Which of 13 point defects in crystals that contain ruthenium has a defect formation energy of 4.85 eV, within 0.20 eV? The defect formation energy is calculated for one candidate at a time with PBE in the unnamed code. Below is the maximum shift of a host atom for every candidate. These values were calculated earlier.

```json
[
  {"candidate": "K2RuMoO6", "crystal structure": "P4/mmm", "defect": "H interstitial, cell of 31 atoms", "max. shift of a host atom (Å)": 0.143},
  {"candidate": "BaSrRu2O6", "crystal structure": "Imm2", "defect": "O vacancy (site 1 of 3), cell of 29 atoms", "max. shift of a host atom (Å)": 0.390},
  {"candidate": "TaRuSb", "crystal structure": "half-Heusler", "defect": "Sb-on-Ru antisite, cell of 24 atoms", "max. shift of a host atom (Å)": 0.201},
  {"candidate": "ZrNiRuSi2", "crystal structure": "I-4m2", "defect": "Si vacancy, cell of 24 atoms", "max. shift of a host atom (Å)": 0.348},
  {"candidate": "MgRuSn4", "crystal structure": "I4/mcm", "defect": "Mg interstitial, cell of 25 atoms", "max. shift of a host atom (Å)": 0.239},
  {"candidate": "Al5NiPt2Ru2", "crystal structure": "P4mm", "defect": "Al vacancy (next to 6 Al, 4 Pt and 4 Ru), cell of 39 atoms", "max. shift of a host atom (Å)": 0.073},
  {"candidate": "BaCuRuAs2", "crystal structure": "I-4m2", "defect": "Ru-on-Cu antisite, cell of 25 atoms", "max. shift of a host atom (Å)": 0.051},
  {"candidate": "Ba2Sr2RuMoO8", "crystal structure": "Amm2", "defect": "Ba-on-Sr antisite (site 2 of 2), cell of 28 atoms", "max. shift of a host atom (Å)": 0.093},
  {"candidate": "RuWN2", "crystal structure": "P3m1", "defect": "C interstitial, cell of 33 atoms", "max. shift of a host atom (Å)": 0.524},
  {"candidate": "KBa3Ru2O9", "crystal structure": "P6_3/mmc", "defect": "O vacancy (6-fold site), cell of 29 atoms", "max. shift of a host atom (Å)": 0.373},
  {"candidate": "Ru2SiGe", "crystal structure": "P2_1", "defect": "C interstitial, cell of 33 atoms", "max. shift of a host atom (Å)": 0.428},
  {"candidate": "Sr3VRuO7", "crystal structure": "I4mm", "defect": "V interstitial, cell of 25 atoms", "max. shift of a host atom (Å)": 0.585},
  {"candidate": "MnRu3O8", "crystal structure": "C2/m", "defect": "H interstitial, cell of 25 atoms", "max. shift of a host atom (Å)": 0.274}
]
```

For point defects in crystals that contain ruthenium, the maximum shift of a host atom and the defect formation energy mostly rise together. Earlier results show this. The choice of the next candidate follows it. The first run is for the Ba-on-Sr antisite in Ba2Sr2RuMoO8. Its defect formation energy is 0.17 eV. Below the target. The search turns to the O vacancy in BaSrRu2O6, whose maximum shift of a host atom is 0.390 Å, a larger value. Its result is 3.33 eV. The last two points, joined by a straight line, reach the target near a maximum shift of a host atom of 0.533 Å. The C interstitial in RuWN2 is the nearest candidate left (0.524 Å). It gives 4.98 eV. This crystal is the match. The search took three runs.